Looking through crystals of space group Amm2 that contain phosphorus for a target Young's modulus

We look for a crystal among 13 crystals of space group Amm2 that contain phosphorus whose Young's modulus is 53.75 GPa, within 9.00 GPa. The Young's modulus is calculated with PET-OMat-S, using UPET 0.3.1, for one candidate after the other.

The formation energy of each candidate is known from earlier calculations and is listed below.

```
candidate   formation energy (eV/atom)
Hf2Ni8As3P                      -0.561
K4Li2AsP                        -0.428
TaRe2WP4                        -0.413
Al4AsP3                         -0.587
Au4SnPbP4                       -0.161
In4SbAsP2                       -0.167
Mn3CoNi2P3                      -0.598
Ti3Mn3InP                       -0.259
TaNbMoP3                        -0.844
Al3BSbAs2P                      -0.238
GaIn3P4                         -0.258
In4Sb3P                         -0.107
Al2In2BiP3                      -0.206
```

Among crystals of space group Amm2 that contain phosphorus, earlier results suggest that the Young's modulus is mostly lower when the formation energy is higher. The search makes use of this trend. For Hf2Ni8As3P, the first candidate, the calculated Young's modulus is 175.58 GPa. Too high. The next choice is GaIn3P4, with a higher formation energy of -0.258 eV/atom, and it yields 84.20 GPa. Drawing a straight line through the previous two points, the target should be near a formation energy of -0.157 eV/atom. The nearest remaining candidate is Au4SnPbP4, at -0.161 eV/atom, which gives 69.28 GPa. That is too high. Moving to a higher formation energy, we take In4Sb3P, whose formation energy is -0.107 eV/atom. Its result is 49.17 GPa. That is close enough to 53.75 GPa, and the search among the crystals is complete.